At which pressure does the lattice parameter c of TiVSi (R3m) reach 13.20 Å, within 0.02 Å? To answer this, we ran r2SCAN calculations in VASP 6.6.1. The available runs cover 0, 3, 6 and 12 GPa, and nothing in between or beyond.

Starting at 3 GPa, we get 13.45 Å. The value so far is too high. Since pressure usually shortens the lattice parameters, the next setting to try is 12 GPa, which gives 13.21 Å. That result is within the tolerance, which ends the search.